Reaching a target minimum direct gap in WSnO5 (Pm) by varying the strain along [001] under uniaxial stress

The question: at which strain along [001] under uniaxial stress does the minimum direct gap of WSnO5 (Pm) reach 2.577 eV, within 0.006 eV? Calculations with HSE06@PBE in GPAW 26.7.0 answer it. The crystal structures were relaxed beforehand with PBEsol. Runs are available only at 0, +1.2, +2.4 and +3.6 %.

The first run, at 0 %, gives 2.697 eV. The search starts at the edge of the range of settings. That first value is already too high. So every remaining candidate lies on one side. Next comes +2.4 %. The result is 2.623 eV. A linear estimate from the last two runs points to about +3.9 %. The closest setting we can use is +3.6 %. The result there is 2.580 eV. The result is close enough to 2.577 eV. The search is complete after three runs.